### Search over share of N replaced by P for a chosen lattice parameter c of AlBN2 (P-4m2)

Which share of N replaced by P brings the lattice parameter c of AlBN2 (P-4m2) to 5.18 Å, give or take 0.05 Å? The answer comes from r2SCAN+D3(BJ) calculations in VASP. The data set covers 0, 25, 50, 75 and 100 % and no intermediate settings.

First, at 25 %: 4.36 Å. At this point the value is too low. To find out which way to go, a run at 50 % is added, and it gives 4.65 Å. Following a straight line through the last two points, the target should be reached near 96 %. At 100 %, the closest available setting, the result is 5.19 Å. With the target of 5.18 Å met within the tolerance, the search ends.